We search 9 crystals of space group Pmm2 for one with a band gap of 1.591 eV, allowing 0.060 eV either way. Each candidate is calculated on its own, with PBEsol in VASP. Here is the formation energy for each candidate, as found in earlier calculations:

```
candidate      formation energy (eV/atom)
NbMoSiC                            −0.150
MnFeCoNi                            0.005
HfPbBi2O6                          −1.750
ZrSiGe2O6                          −2.143
ZrTiSn2O6                          −2.448
Al4NiRh2Ir                         −0.931
Ti2AlTlS6                          −0.876
MnNiAs                             −0.225
Sc2NbPb4BiO12                      −2.023
```

To choose well, we use what earlier results show for crystals of space group Pmm2, namely that a higher formation energy mostly comes with a smaller band gap. We start with NbMoSiC. Its band gap comes out as 0.000 eV. Too low. So we look for a lower formation energy and choose ZrSiGe2O6, at −2.143 eV/atom. Its result is 1.612 eV. So this is the crystal we were looking for, and the search stops here after two runs.